Our aim is to tune the pressure until the lattice parameter a of AlGa5As4P2 (R3) equals 6.765 Å within 0.009 Å, with every step computed using PBE in GPAW. A run is possible at each of 0, 2, 4 and 6 GPa, and these are the only settings we can use.

At 0 GPa, the initial run gives a value of 6.944 Å.

The result up to this point is too high. It is known that pressure usually shortens the lattice parameters, so the setting has to be shifted accordingly, and with 2 GPa the calculation gives 6.879 Å.

If the last two results are joined by a straight line, the target falls at about 5.5 GPa. The closest setting on offer is 6 GPa, which gives 6.770 Å.

This lies within the tolerance of the target, so the search ends here.